Target for AlGaIn5N7 (R3m): a strain normal to the plane of −0.7 %, within 0.1 %. I change the biaxial strain in the (0001) plane and calculate each setting with PBE in the unnamed code. I can only run the calculations at -2.4, -1.2, +1.2 and +2.4 %.

I started at −2.4 % and got 1.4 %.

So far the result is too high. I know that a crystal that is stretched in a plane usually gets thinner across it, so the next setting to try was −1.2 %. It gave 0.7 %.

The linear estimate from the last two runs is about +1.2 %. I used +1.2 %, the closest setting, and got −0.7 %.

Close enough to −0.7 %. Search done.

All runs from this entry, in the order I carried them out, are in the table below.

```
strain (%)  normal strain (%)
−2.4                      1.4
−1.2                      0.7
1.2                      −0.7
```